# Finding a target Young's modulus among crystals that contain lead

Among 9 crystals that contain lead, one is sought with a Young's modulus of 76.16 GPa, within 5.00 GPa. Since each Young's modulus must be calculated with SevenNet-l3i5 in SevenNet, the candidates are taken one by one. Earlier calculations give the formation energy for each candidate, as shown below.

```
candidate   structure  formation energy (eV/atom)
CdPbP2          P-4m2                      0.0930
SrZrSnPbO6         Pm                     −2.3002
Cd4PbSe5         C2/m                     −0.4966
ZrSnPb2O6      P4/mmm                     −1.8824
ZnPbSb4O12      P-31m                     −1.3994
MgBePb2As4        I-4                     −0.0885
Ba2RuPbO6      P4/mmm                     −1.6694
Ba2GePbO6      P4/mmm                     −1.8778
ScTaPb2O6        Amm2                     −2.3541
```

The choice is guided by earlier results for crystals that contain lead, which show that those with a higher formation energy mostly have a lower Young's modulus.

The calculation for Ba2GePbO6, the first candidate, yields 179.89 GPa. This is too high, so a crystal with a higher formation energy is chosen next: Cd4PbSe5, with a formation energy of −0.4966 eV/atom. It gives 64.82 GPa. The result falls short of the target. The next candidate therefore has a lower formation energy: ZnPbSb4O12 (−1.3994 eV/atom), which gives 111.06 GPa. After three runs, the search ends without a match. The results so far, together with the rule that guided the search, place the wanted crystal at a formation energy between −1.3994 eV/atom and −0.4966 eV/atom, yet none of the remaining candidates falls within that interval. The closest result was obtained for Cd4PbSe5, at 64.82 GPa.